The aim is to find the biaxial strain in the (100) plane at which Bi (Cmce) has a mean nearest-neighbour distance of 3.259 Å (within 0.001 Å), using PET-OMAD-S calculations carried out with UPET. At -0.5, 0, +0.5 and +1 %, and at no other setting, runs could be performed.

The first run, at 0 %, gives 3.262 Å. It is known that stretching a crystal usually moves its atoms apart. With the current value too high, -0.5 % is chosen next and yields 3.259 Å. With this value inside the tolerance, the search is complete.